### Solution: choosing the share of Sn replaced by Si that gives SnO2 (rutile) its wanted density

The task is to find the share of Sn replaced by Si at which SnO2 (rutile) has a density of 5.7 g/cm³, within 0.1 g/cm³. The runs use rigid-ion Morse in LAMMPS. Runs can be done only at 0, 25, 50 and 75 %.

Starting at 75 %, the result is 5.0 g/cm³.

Result of the first run: too low, at an extreme setting. That leaves the settings on one side only. Next: 50 %, which gives 5.7 g/cm³.

This is within the tolerance, so the search ends here.